The aim here is to find which of 11 crystals of space group P3m1 has an effective electron mass of 0.118 mₑ within 0.010 mₑ, calculating the effective electron mass with LDA in VASP 6.6.1 for one candidate at a time. The geometries were taken from an earlier relaxation with PBEsol. Known from earlier work, the minimum direct gap of each candidate appears in the table below.

| candidate | minimum direct gap (eV) |
|---|---|
| MgZnSnO3 | 1.109 |
| Cu5AuI6 | 0.710 |
| AlIn2AsP2 | 0.561 |
| ZnCd3Te4 | 0.584 |
| Zn5CdTe5Se | 0.310 |
| ScGaInN3 | 1.803 |
| MgZnGeO3 | 1.118 |
| MgZnSe2 | 1.477 |
| Ca2SbCl | 1.269 |
| Al3As2P | 2.026 |
| InAlSb2 | 0.321 |

Among crystals of space group P3m1, a larger minimum direct gap has mostly gone along with a larger effective electron mass in earlier results, which served as a guide in this search.

1. The first candidate is Ca2SbCl, whose effective electron mass comes out as 0.323 mₑ.
2. Since the result lies above the target, the next candidate has a smaller minimum direct gap. It is MgZnSnO3, at 1.109 eV, and it gives 0.331 mₑ.
3. That MgZnSnO3 moves the result away from the target shows that the minimum direct gap is not the only factor at work, and the search carries on. To bring the value down, the search moves to a smaller minimum direct gap and takes Cu5AuI6 (0.710 eV), which gives 0.121 mₑ.

The value is close enough to 0.118 mₑ to identify this crystal as the one sought, after three runs.